# Biaxial strain in its plane as a control parameter for the mean nearest-neighbour distance of Hf2TiSnS8 (single layer)

At which biaxial strain in its plane does the mean nearest-neighbour distance of Hf2TiSnS8 (single layer) reach 2.4779 Å, within 0.0010 Å? This section answers the question with PBEsol calculations in VASP. Calculations are available only at 0, +0.8, +1.6 and +3.2 %.

The first run, at 0 %, gives 2.4717 Å.

It is known that stretching a crystal usually moves its atoms apart. Given a result that is too low, the search continued with +1.6 %, which gave 2.4835 Å.

A straight line through the last two runs reaches the target at about +0.84 %. The nearest available setting is +0.8 %, which gives 2.4777 Å.

With this result inside the tolerance, the search is complete.